**Minimum direct gap of Si2GeO6 (C222) as a function of biaxial strain in the (100) plane**

The aim is to find the biaxial strain in the (100) plane at which Si2GeO6 (C222) has a minimum direct gap of 5.355 eV, within 0.020 eV. Method: r2SCAN+SOC in the unnamed plane-wave code. All geometries come from an earlier relaxation with r2SCAN. The search is limited to 0, +1.2, +2.4 and +3.6 %, as runs at other settings are not possible.

At 0 % the result is 5.473 eV. Starting at the extreme setting left a value that is too high. Every remaining setting lies on one side. The next run uses +2.4 % and gives 5.183 eV. By a straight line through the last two points, the target lies at about +1.0 %. +1.2 % is the nearest setting and gives 5.343 eV. This is within the tolerance of the target, so the search ends.